Search over pressure for a set mean nearest-neighbour distance of Sn (Pm-3m)

The question is which pressure brings the mean nearest-neighbour distance of Sn (Pm-3m) to 2.94 Å, within 0.01 Å. Calculations with optB86b-vdW in VASP 6.6.1 answer it. The available settings are 0, 2, 4 and 8 GPa. No others can be run.

The search starts at 0 GPa. The result is 3.06 Å. The value so far is too high. It is known that pressure usually brings the atoms closer together. This points to 4 GPa. The run there gave 2.99 Å. The linear estimate from the last two runs is about 6.9 GPa. The closest setting on offer is 8 GPa. The result is 2.94 Å. The value falls inside the tolerance. The search took three runs in all.